ZrC (rock salt): density against biaxial strain in the (110) plane

At which biaxial strain in the (110) plane does the density of ZrC (rock salt) reach 6.28 g/cm³, within 0.01 g/cm³? Calculations with PET-MAD-S 1.6 in UPET answer this. Calculations can be done for 0, +0.8, +1.6 and +2.4 % and for no other setting.

A run at 0 % comes first. It gives 6.50 g/cm³.

So far the result is too high. Since stretching a crystal usually lowers its density, the next run uses +0.8 %. The result is 6.43 g/cm³.

By a linear estimate, the target lies at about +2.51 %. The next run is at +2.4 %, the nearest available setting. It yields 6.28 g/cm³.

The tolerance is met, so the search ends. It took three runs in total.